The question was which of 12 crystals of space group Cmmm would give a formation energy of -1.75 eV/atom, with a tolerance of 0.09 eV/atom. Candidates were calculated one after the other with PBEsol in VASP. The table below gives the mean nearest-neighbour distance for each candidate, taken from calculations made earlier.

```json
[
  {"candidate": "Ta2PdO6", "mean nearest-neighbour distance (Å)": 1.9695},
  {"candidate": "MnNi2Pt", "mean nearest-neighbour distance (Å)": 2.5703},
  {"candidate": "ZnPt3O6", "mean nearest-neighbour distance (Å)": 2.0076},
  {"candidate": "Ba2SrHf2TiO9", "mean nearest-neighbour distance (Å)": 2.1600},
  {"candidate": "TaMnGa2", "mean nearest-neighbour distance (Å)": 2.6628},
  {"candidate": "HfRu2Pb3O9", "mean nearest-neighbour distance (Å)": 2.1240},
  {"candidate": "Nb3Pd", "mean nearest-neighbour distance (Å)": 2.7482},
  {"candidate": "SrLaCuO4", "mean nearest-neighbour distance (Å)": 2.0962},
  {"candidate": "Hf4Tl2Sn", "mean nearest-neighbour distance (Å)": 2.8415},
  {"candidate": "Hf3VN4", "mean nearest-neighbour distance (Å)": 2.1988},
  {"candidate": "Cs2SnPbBr3Cl3", "mean nearest-neighbour distance (Å)": 3.0495},
  {"candidate": "Cs2Sn2BrCl5", "mean nearest-neighbour distance (Å)": 2.9661}
]
```

Earlier results for crystals of space group Cmmm showed that those with a larger mean nearest-neighbour distance mostly had a higher formation energy, and this guided the choice of candidates.

The calculation for the first candidate, Cs2SnPbBr3Cl3, gave -1.44 eV/atom. The result was above the target, and we moved to a smaller mean nearest-neighbour distance with Cs2Sn2BrCl5 (2.9661 Å), which gave -1.46 eV/atom. That was too high, so a crystal with a smaller mean nearest-neighbour distance came next: Hf4Tl2Sn, whose mean nearest-neighbour distance was 2.8415 Å. It gave 0.00 eV/atom. With Hf4Tl2Sn, the result moved away from the target although the rule of thumb suggested otherwise, so the mean nearest-neighbour distance was not the only factor at work. The search continued. Since the value was too high, the next candidate had a smaller mean nearest-neighbour distance. This was Hf3VN4, with a mean nearest-neighbour distance of 2.1988 Å, and it gave -1.76 eV/atom. That result matched -1.75 eV/atom within the tolerance, so the search stopped after four runs.